This search looks among 13 crystals with the rock-salt structure for one with a minimum direct gap of 7.0 eV, within 0.3 eV. Candidates are calculated one by one with G0W0@PBE in ABINIT. Before these calculations, the structures had been relaxed with PBE. The candidates and their known mean atomic masses are listed below.

```json
[
  {"candidate": "RbF", "mean atomic mass (u)": 52.23},
  {"candidate": "MgTe", "mean atomic mass (u)": 75.95},
  {"candidate": "NaF", "mean atomic mass (u)": 20.99},
  {"candidate": "CaS", "mean atomic mass (u)": 36.07},
  {"candidate": "RbCl", "mean atomic mass (u)": 60.46},
  {"candidate": "CsBr", "mean atomic mass (u)": 106.41},
  {"candidate": "BaS", "mean atomic mass (u)": 84.70},
  {"candidate": "MgO", "mean atomic mass (u)": 20.15},
  {"candidate": "BaO", "mean atomic mass (u)": 76.66},
  {"candidate": "RbBr", "mean atomic mass (u)": 82.69},
  {"candidate": "PbTe", "mean atomic mass (u)": 167.40},
  {"candidate": "CuCl", "mean atomic mass (u)": 49.50},
  {"candidate": "LiCl", "mean atomic mass (u)": 21.20}
]
```

For crystals with the rock-salt structure, earlier results link the mean atomic mass and the minimum direct gap. A higher mean atomic mass mostly means a smaller minimum direct gap. The choice of candidates follows this rule.

The first candidate is CsBr. Its minimum direct gap comes out at 6.6 eV. Too low. A crystal with a lower mean atomic mass is next. BaS has 84.70 u and gives 3.7 eV. For BaS, the value moved away from the target. The rule of thumb fails here, and the mean atomic mass alone does not decide the result. The search continues. Since the value is too low, we move to a lower mean atomic mass. The candidate is CaS (36.07 u), which gives 5.1 eV. The value falls short of the target. MgO, whose mean atomic mass is lower at 20.15 u, is calculated next. It gives 6.9 eV. The result for MgO is 6.9 eV, which meets the target of 7.0 eV. The search needed four runs.